Matching a target band gap within a set of crystals that contain oxygen

The target is a band gap of 0.45 eV ± 0.09 eV. Among 10 crystals that contain oxygen, candidates are calculated one by one using WC (SIESTA). Earlier calculations give the formation energy of each candidate:

| candidate | formation energy (eV/atom) |
|---|---|
| Ba2SO (R-3m) | -2.526 |
| LuScO3 (I4/mcm) | -3.012 |
| Sr2CoNiO5 (P4/mmm) | -2.017 |
| Ba4ZrHf2TiO12 (P4/mmm) | -3.504 |
| NaBiO2 (R-3m) | -1.382 |
| Zr2N2O (I4/mmm) | -2.377 |
| WO3 (P6/mmm) | -2.219 |
| SiO2 (P6_222) | -2.801 |
| NaZr2BiO6 (P4/mmm) | -2.633 |
| Li2CoGeO4 (P2/m) | -1.748 |

The selection is guided by earlier results for crystals that contain oxygen: in these, the band gap mostly falls as the formation energy rises.

For Ba2SO, the first candidate, the calculated band gap is 1.94 eV. This is above the target, so the next candidate has a higher formation energy: Sr2CoNiO5, with a formation energy of -2.017 eV/atom. It gives 0.00 eV. Assuming a straight line through the last two results, the target lies at a formation energy of about -2.135 eV/atom. WO3 (-2.219 eV/atom) is closest and yields 0.46 eV. The crystal therefore matches the target of 0.45 eV within tolerance, after three runs.